We sought the share of Ga replaced by Sc at which the bulk modulus of ZnGa2O4 (spinel) reaches 154.4 GPa, within 0.6 GPa. The bulk modulus was calculated with PBE in the unnamed code. Only 25, 50, 75 and 100 % are available as settings for the runs.

We started at 75 %. This gives 150.6 GPa. The value falls short of the target. A second run at 25 % gives 160.1 GPa. From a straight line through the last two results, the target lies at about 55 %. At 50 %, the closest setting, the value is 154.2 GPa. This lies within the tolerance, which ends the search after three runs.

The table below lists all runs in the order in which they were made.

| share replaced (%) | bulk modulus (GPa) |
|---|---|
| 75 | 150.6 |
| 25 | 160.1 |
| 50 | 154.2 |